The question in this part is which of 13 crystals of space group P-3m1 has a minimum direct gap of 2.46 eV, within 0.06 eV, where the minimum direct gap is calculated for one candidate at a time with SCAN in GPAW. The geometries were not relaxed as part of these calculations, but had been relaxed beforehand with PBEsol.

The table below lists the known mean atomic mass of all the candidates.

```
candidate  mean atomic mass (u)
AlGaCu2O4                 35.97
Mg3Sb2                    63.29
Mg3As2                    44.55
ScAlCu2O4                 32.88
Li2CuI3                   76.35
Cs2PdC2                   79.25
Y2InN3                    55.78
La2O3                     65.16
MgPb2SeS2                 96.97
ScInCu2O4                 43.86
Na2ScInO4                 33.72
Pb3SeS2                  127.45
Mg3P2                     26.97
```

Since earlier results for crystals of space group P-3m1 show that a higher mean atomic mass generally comes with a smaller minimum direct gap, this was used as a guide in the search. The first candidate is MgPb2SeS2, whose minimum direct gap comes out as 1.09 eV. Since the result is too low, I chose a crystal with a lower mean atomic mass next, namely Y2InN3 (55.78 u), and it gives 2.38 eV. The last two results give a straight line that reaches the target at a mean atomic mass of roughly 53.23 u, and Mg3As2, whose mean atomic mass of 44.55 u is nearest among those left, gives 1.58 eV. This does not fit the rule of thumb, since the result for Mg3As2 is further from the target, which means that more than the mean atomic mass is involved, and the search continues. Because the last result is too low, Mg3P2 was taken next, as its mean atomic mass of 26.97 u is lower, and the calculation gives 2.51 eV. With a result of 2.51 eV, Mg3P2 meets the target of 2.46 eV, and the search was completed in four runs.